**Searching crystals of space group R3m for a given minimum direct gap**

The search covers 13 crystals of space group R3m. Target: a minimum direct gap of 1.08 eV, within 0.04 eV. Each candidate is calculated in turn, with SCAN in VASP 6.6.1. All crystal structures come from an earlier relaxation with r2SCAN.

Each candidate's mean atomic mass is listed below. No calculation is needed for it.

| candidate | mean atomic mass (u) |
|---|---|
| Al4CdAs4Te | 64.76 |
| ZrGeC2 | 46.97 |
| K4ZnAsP | 46.81 |
| K4BeAsP | 38.76 |
| CaZnIN | 61.59 |
| Zn3Cd2Te4Se | 101.03 |
| Y3Sc4N7 | 38.90 |
| GaAlSb2 | 85.06 |
| In2AsP | 83.88 |
| Al2O3 | 20.39 |
| Zn3AlInO6 | 39.45 |
| ZnCd3Te3Se | 108.05 |
| AlGaIn2N4 | 47.80 |

Among crystals of space group R3m, a higher mean atomic mass mostly goes with a smaller minimum direct gap. Earlier results show this. The choice of candidate follows it.

The first candidate is AlGaIn2N4. Its minimum direct gap comes out at 0.80 eV. The result is too low. Next is Zn3AlInO6, with a lower mean atomic mass (39.45 u). It gives 0.97 eV. Linear estimate for the mean atomic mass: about 34.05 u. Nearest remaining candidate: K4BeAsP, at 38.76 u. Result: 1.40 eV. The result exceeds the target. So the search moves to a higher mean atomic mass, picking Y3Sc4N7 (38.90 u). The result is 1.09 eV. The result matches 1.08 eV. This crystal is the answer.